Which pressure gives Te (C2/m) a lattice parameter a of 7.51 Å? We accept results within 0.01 Å. The calculations use GPAW with PBEsol. Only a fixed set of settings can be used. These are 0, 0.5, 1 and 2 GPa.

We begin with 2 GPa and obtain 6.48 Å.

With the value too low, and knowing that pressure usually shortens the lattice parameters, we choose 0.5 GPa. This run gives 7.48 Å.

The step helped, but too little. A run further on, at 0 GPa, gives 7.51 Å.

This is close enough to 7.51 Å. The search ends after three runs.